**ZnAlGaSe4 (I-4): lattice parameter a controlled by pressure**

Target: a lattice parameter a of 5.423 Å ± 0.004 Å for ZnAlGaSe4 (I-4). Setting varied: pressure. Method: PBEsol, run in VASP. The accessible settings are limited to 0, 0.5, 1 and 2 GPa.

The first run, at 0.5 GPa, gives 5.483 Å. 1 GPa is chosen next, because the value is too high and pressure usually shortens the lattice parameters. It gives 5.461 Å. By a straight line through the last two points, the target lies at about 1.86 GPa. 2 GPa is nearest and gives 5.421 Å. The target 5.423 Å is met within the tolerance, and the search ends.